For NbSeS (single layer), the mean nearest-neighbour distance depends on the share of Se replaced by Te. The aim is a mean nearest-neighbour distance of 2.588 Å, within 0.004 Å. We calculate it with PET-OMat-S in UPET 0.3.1. Calculations are available only at the following settings: 0, 33.3, 66.7 and 100 %.

The search starts at 66.7 %, which gives 2.576 Å. This is too low. One run does not show which way to go. A second run is therefore made at 33.3 %. It gives 2.554 Å.

On a linear estimate, the target lies at about 85 %. The nearest setting we can use is 100 %. There the value is 2.597 Å. The settings 66.7 % and 100 % are neighbours, and the target of 2.588 Å lies between their results. Neither result is within the tolerance. The closest is 100 %, with 2.597 Å. A straight line between the two results reaches the target at about 86 %.